This search covers 16 crystals of space group P6_3/mmc that contain oxygen. We seek a band gap of 0.4 eV within 0.1 eV. Each candidate is calculated in turn with PBE in the unnamed plane-wave code. Below, each candidate appears with its known mean atomic mass.

| candidate | mean atomic mass (u) |
|---|---|
| Zn4GaInO7 | 42.93 |
| AlAgO2 | 41.71 |
| NiAgO2 | 49.64 |
| KBa3Ru2O9 | 53.15 |
| GaCuO2 | 41.32 |
| InCuO2 | 52.59 |
| Ba3NaRu2O9 | 52.07 |
| Ba3LaRu2O9 | 59.80 |
| ScAgO2 | 46.21 |
| Ca3BAsO3 | 31.75 |
| NaBiO2 | 65.99 |
| AlCuO2 | 30.63 |
| GaInO3 | 46.51 |
| LiScO2 | 20.97 |
| YCuO2 | 46.11 |
| RbScO2 | 40.61 |

This trend holds for crystals of space group P6_3/mmc that contain oxygen in earlier results: a higher mean atomic mass mostly means a smaller band gap. It guides the next choice.

For RbScO2, the first candidate, the band gap is 3.5 eV. Since the value is too high, we try NaBiO2. Its mean atomic mass of 65.99 u is higher. The result is 0.4 eV. It meets the target within the tolerance. The search ends after two runs.